Target: a mean nearest-neighbour distance of 1.985 Å (within 0.001 Å) for Ta2CuO6 (P4_2/mnm). The strain along [110] under uniaxial stress is varied and each setting is calculated with PET-OMat-S in UPET 0.3.1. The entries for this crystal cover -4.5, -3, -1.5 and 0 % and no other settings.

First run: 0 %, giving 2.006 Å.
The value so far is too high. Since stretching a crystal usually moves its atoms apart, the next run uses -3 %, which gives 1.998 Å.
The change was in the right direction but too small. A run further on, at -4.5 %, gives 1.985 Å.
The result meets the target of 1.985 Å within the tolerance. The search is complete.